At which share of S replaced by Te the mean nearest-neighbour distance of Cd2SeS (R3m) reaches 2.599 Å, within 0.007 Å, is determined below by a series of PET-OMat-S calculations in UPET. The available runs are restricted to the settings 0, 25, 50, 75 and 100 %.

A first calculation at 75 % gives 2.691 Å.

This is above the target, and a single run does not show in which direction to move. A second run is therefore made at 50 %. It gives 2.658 Å.

From the last two runs, a linear estimate puts the target at approximately 5 %. The next run is therefore at 0 %, the nearest setting available, and gives 2.600 Å.

With this result the target of 2.599 Å is met within the tolerance, and the search ends.

The following table summarises every run in the order in which it was carried out.

\begin{tabular}{lr}
\hline
share replaced (\%) & mean nearest-neighbour distance (Å) \\
\hline
75 & 2.691 \\
50 & 2.658 \\
0 & 2.600 \\
\hline
\end{tabular}